We run VASP 6.6.1 with PBE on YSc2AlN4 (C2/m) and change the biaxial strain in the (100) plane until the minimum direct gap lands on 1.157 eV, within 0.010 eV. We can only run calculations at -2, -1, 0, +1 and +2 %, so those are the settings we have to work with.

Our first try is at 0 %, and it comes out at 1.223 eV. We need a lower value but can't tell the direction from one run, so we check −1 %. It gives 1.153 eV. That is within the tolerance, so we stop here after two runs.